## Finding the biaxial strain in the (001) plane that gives TaSbO5 (P2/m) the wanted density

The question is at which biaxial strain in the (001) plane the density of TaSbO5 (P2/m) reaches 7.68 g/cm³, within 0.03 g/cm³. We answer it with PET-MAD-S 1.6 calculations in UPET 0.3.1. Runs exist for -2.4, -1.2, 0, +1.2 and +2.4 %. Those are the only settings we can pick from.

Our first setting is 0 %, and it gives 7.41 g/cm³. The current value is too low. It is known that stretching a crystal usually lowers its density. Following that, the next setting is -1.2 %, with a result of 7.55 g/cm³. A linear estimate from the last two points puts the target near -2.3 %. So we go to -2.4 %, the closest available setting, and get 7.69 g/cm³. With 7.69 g/cm³ at -2.4 %, the target is met, after three runs altogether.